### Matching a wanted maximum atomic spin moment within a set of crystals of space group Imm2 that contain silicon

Among 9 crystals of space group Imm2 that contain silicon, a crystal with a maximum atomic spin moment of 3.05 μB, within 0.10 μB, is sought. The candidates are calculated individually with PBE in VASP.

The volume per atom of each candidate is known from earlier calculations and is listed below.

| candidate | volume per atom (Å³) |
|---|---|
| Ce2Al2SiGe | 21.9 |
| NaMgCo6Si4 | 13.2 |
| NaCoPd2Si2 | 15.6 |
| LaNdAl2Si2 | 22.4 |
| Cr4Tl13Si4 | 24.9 |
| VW3Si5 | 13.9 |
| NaNi3SiGe | 14.3 |
| LaPrAl2Si2 | 22.4 |
| VSi4SnC4 | 13.3 |

Among crystals of space group Imm2 that contain silicon, a larger volume per atom has in earlier results mostly gone together with a larger maximum atomic spin moment. The search makes use of this tendency.

Calculation begins with NaCoPd2Si2, which gives 0.00 μB.

Since the value falls short of the target, the next candidate has a larger volume per atom. This is Cr4Tl13Si4 (24.9 Å³), which yields 3.06 μB.

This crystal therefore meets the requirement, and the search concludes after two runs.